### Finding the biaxial strain in the (0001) plane that gives AlGaIn2O6 (P-6m2) a chosen band gap

For AlGaIn2O6 (P-6m2), we search for the biaxial strain in the (0001) plane that gives a band gap of 1.689 eV, within 0.010 eV, using PBEsol as implemented in Quantum ESPRESSO 7.5. We use crystal structures that were previously relaxed with PBE. We compute this quantity only at -2.25, -1.5, -0.75 and 0 %.

At −2.25 %, the calculation yields 1.720 eV.

Because the first run sits at an extreme setting and its value exceeds the target, every remaining candidate lies on one side. The next run uses −1.5 % and yields 1.662 eV. The results for −2.25 % and −1.5 % enclose the target of 1.689 eV, but the available settings do not allow a closer approach. The nearest result comes from −1.5 % and equals 1.662 eV. Linear interpolation gives an estimate of about −1.85 % for the target.